Target: mean nearest-neighbour distance of 2.6809 Å for ThGa2 (P6/mmm), within 0.0030 Å. Setting to vary: biaxial strain in the (0001) plane. Calculations with PBEsol in the unnamed plane-wave code. The available settings are -1.5, -0.75, 0, +0.75 and +1.5 %. Nothing in between can be run.

At 0 % the value is 2.6955 Å.

-0.75 % is next, because stretching a crystal usually moves its atoms apart and the value so far is too high. It gives 2.6823 Å.

This is within the tolerance of the target. The search ends.